The goal is a bulk modulus of 41.11 GPa, within 1.00 GPa. We test 8 crystals of space group Pm-3m one by one, using PBEsol in CP2K 2026.2. Known values of mean nearest-neighbour distance from earlier calculations:

```json
[
  {"candidate": "Ca4S3O", "mean nearest-neighbour distance (Å)": 2.7564},
  {"candidate": "Ca3InO", "mean nearest-neighbour distance (Å)": 2.6262},
  {"candidate": "Zr3VC4", "mean nearest-neighbour distance (Å)": 2.2769},
  {"candidate": "Sr3SnO", "mean nearest-neighbour distance (Å)": 2.7850},
  {"candidate": "Ba3InO", "mean nearest-neighbour distance (Å)": 2.9733},
  {"candidate": "Sr3InO", "mean nearest-neighbour distance (Å)": 2.8078},
  {"candidate": "Sr3GaO", "mean nearest-neighbour distance (Å)": 2.7685},
  {"candidate": "K4I3Cl", "mean nearest-neighbour distance (Å)": 3.4514}
]
```

The choice follows a trend from earlier results for crystals of space group Pm-3m: where the mean nearest-neighbour distance is larger, the bulk modulus is mostly lower.

We start with Ba3InO. It gives 35.92 GPa. Since this is too low, a crystal with a smaller mean nearest-neighbour distance is taken next: Sr3SnO, with a mean nearest-neighbour distance of 2.7850 Å, which gives 46.34 GPa. A straight line gives about 2.8795 Å for the mean nearest-neighbour distance. Among the remaining crystals, Sr3InO (2.8078 Å) is nearest. The result is 40.47 GPa. The result is close enough to 41.11 GPa, so this is the crystal looked for.